**A target effective electron mass among crystals that contain gallium**

Here the task is to find, among 10 crystals that contain gallium, a crystal whose effective electron mass is 0.54 mₑ, with a tolerance of 0.02 mₑ. Each candidate is calculated separately with LDA, running SIESTA 5.4.2. I start from the band gap of the candidates, which is known from earlier calculations:

```
candidate    structure  band gap (eV)
Al2GaSb2As        P3m1           0.48
GaSe               R3m           0.71
Sc2AlGaInN5       Imm2           1.36
Li2GaBiO4        P-3m1           0.95
Ga2In6Se5S3         Pm           0.47
Ca3Ga2Cl2O5     I4/mmm           2.84
Ga2B2PN3          Pmm2           1.04
AlGaIn2P4          R3m           0.84
AlGaIn3N5          R3m           0.44
ScGaSb2           P3m1           0.51
```

For crystals that contain gallium, I know from earlier results that the effective electron mass mostly rises with the band gap. Where I need a larger effective electron mass, I pick a candidate whose band gap is larger.

I start with AlGaIn3N5, whose effective electron mass comes out at 0.08 mₑ.

Too low, then. I move to Sc2AlGaInN5, whose band gap is larger at 1.36 eV, and get 0.44 mₑ.

The result is too low. The next candidate should have a larger band gap, so I take Ca3Ga2Cl2O5, with 2.84 eV, and obtain 0.55 mₑ.

That is within the tolerance, so this is the crystal I was looking for.